Which pressure brings the lattice parameter c of HgPI2N (Amm2) to 7.161 Å, within 0.010 Å, can be answered with optB88-vdW calculations in CP2K, and that is what was done here. Keep in mind that the available settings are limited to 0, 1, 2, 3 and 4 GPa.

At 3 GPa, the first result is 7.051 Å.

At this point the result is too low. We know that pressure usually shortens the lattice parameters, so the search moves to 2 GPa, and that run gives 7.097 Å.

Drawing a straight line through the two most recent points puts the target near 0.6 GPa, so the next run is at 1 GPa, the closest setting available, and it yields 7.163 Å.

That is within the tolerance of the target, so the search stops here.